### Determination of the biaxial strain in the (001) plane at which Ta10SiGe5 (Fmm2) attains a target mean nearest-neighbour distance

The biaxial strain in the (001) plane at which the mean nearest-neighbour distance of Ta10SiGe5 (Fmm2) reaches 2.613 Å, within 0.001 Å, was sought by calculations at the PBEsol level with VASP. Calculations can be performed only at the following settings: -1.2, 0, +1.2 and +2.4 %.

The starting point was -1.2 %, for which 2.588 Å was found.

A value that is too low has been obtained up to this point. Since stretching a crystal usually moves its atoms apart, the setting +1.2 % is selected next, and the result is 2.613 Å. This lies within the tolerance, and the search is ended.